Search over the pressure for a desired volume per atom of ScFe5 (P6/mmm)

The target is a volume per atom of 12.957 Å³ for ScFe5 (P6/mmm), to within 0.030 Å³. Runs with PBE in VASP at different values of the pressure are used to locate it. Only the settings 0, 2, 4 and 6 GPa were available for the runs.

The first run, at 0 GPa, gives 13.289 Å³. With the value too high, the choice of the next setting follows from the fact that pressure lowers the volume per atom. Accordingly, 4 GPa is tried next, and it yields 12.937 Å³.

This lies within the tolerance, which completes the search. An interpolation between the calculated points places the exact value of 12.957 Å³ near 3.77 GPa.